Task: among 15 films that contain aluminium, find one with a surface energy of 0.616 J/m² ± 0.060 J/m². Candidates are calculated one by one with PET-OMat-S+D3(BJ) in UPET 0.3.1. Earlier calculations give the mean nearest-neighbour distance of all candidates. They are collected in the following table.

| candidate | crystal structure | film | mean nearest-neighbour distance (Å) |
|---|---|---|---|
| Al2GaSbAs2(11-20) | P3m1 | 6.2 Å | 2.4897 |
| Al2Ga3Sb5(11-20) | R3m | 8.7 Å | 2.6601 |
| AlN(11-20) | wurtzite | 7.8 Å | 1.8437 |
| Sc3Al2N5(010) | Immm | 6.6 Å | 2.1052 |
| GaAlSb2(11-20) | R3m | 8.8 Å | 2.6609 |
| AlBPN(11-20) | P3m1 | 7.9 Å | 1.7110 |
| AlGaO3(11-20) | R3c | 4.9 Å | 1.8427 |
| AlIn2AsP2(100) | Imm2 | 8.3 Å | 2.4344 |
| Al4GaSb4As(010) | Cm | 8.7 Å | 2.5787 |
| AlCuTe2(110) | I-42d | 8.5 Å | 2.5503 |
| AlGaInSb3(010) | Imm2 | 8.9 Å | 2.7012 |
| AlAs(11-20) | wurtzite | 8.0 Å | 2.4333 |
| Al3In2AsP4(11-20) | R3m | 6.0 Å | 2.3892 |
| Al2Ru(001) | Fddd | 6.6 Å | 2.5765 |
| Al2Ga3P5(11-20) | R3m | 7.8 Å | 2.3373 |

Previous results show that, for films that contain aluminium, the mean nearest-neighbour distances and surface energies mostly move in opposite directions: a larger mean nearest-neighbour distance goes with a lower surface energy. The choice was made accordingly.

For AlGaO3(11-20), taken first, the surface energy is found to be 1.863 J/m². The value exceeds the target. A larger mean nearest-neighbour distance is chosen, that of AlIn2AsP2(100) (2.4344 Å), giving 0.851 J/m². The target corresponds, by a straight line through the two latest results, to a mean nearest-neighbour distance of about 2.5718 Å. Al2Ru(001) is closest at 2.5765 Å. It gives 2.233 J/m². Al2Ru(001) does not follow the rule of thumb: its result moved away from the target. Factors besides the mean nearest-neighbour distance matter. Search continued. To bring the value down, GaAlSb2(11-20) is calculated (mean nearest-neighbour distance 2.6609 Å, larger): 0.710 J/m². Above target, hence a candidate with a larger mean nearest-neighbour distance: AlGaInSb3(010) (mean nearest-neighbour distance 2.7012 Å) gives 0.631 J/m². Target reached by AlGaInSb3(010) (0.631 J/m²). The search ends after five runs.